Among 12 crystals of space group C2/m that contain oxygen, a crystal with a longitudinal speed of sound of 4.306 km/s, within 0.100 km/s, was sought. Candidates were calculated one after another with MACE-MPA-0 in MACE. For each candidate, the mean nearest-neighbour distance from earlier calculations is collected in the table below.

| candidate | mean nearest-neighbour distance (Å) |
|---|---|
| La2AlNiO6 | 2.0021 |
| ScIn2Cu3O6 | 1.9387 |
| La5YTa2O14 | 2.1651 |
| V3IrO8 | 1.9324 |
| Cs2CuAuO2 | 2.2679 |
| CdCu2SnO4 | 1.9401 |
| Y6TaNbO14 | 2.1124 |
| Hf5As5O2 | 2.3940 |
| HfSi2Ge4SnO16 | 1.8817 |
| Y2ScCu3O6 | 1.9425 |
| VInCd2O6 | 1.9960 |
| LuYSi2O7 | 1.7504 |

For crystals of space group C2/m that contain oxygen, a larger mean nearest-neighbour distance had mostly coincided with a lower longitudinal speed of sound in earlier results, so candidates were selected with this in mind.

The first candidate was ScIn2Cu3O6, whose longitudinal speed of sound came out as 5.359 km/s. This was too high, so a crystal with a larger mean nearest-neighbour distance was tried next: Y6TaNbO14, with a mean nearest-neighbour distance of 2.1124 Å. It gave 6.893 km/s. Contrary to the rule of thumb, Y6TaNbO14 moved the result away from the target. The mean nearest-neighbour distance evidently did not decide the outcome on its own, and the search went on. Since the result was too high, the next candidate was chosen with a larger mean nearest-neighbour distance. This was Hf5As5O2 (2.3940 Å), which gave 4.252 km/s. With 4.252 km/s, Hf5As5O2 met the target, and the search ended after three runs.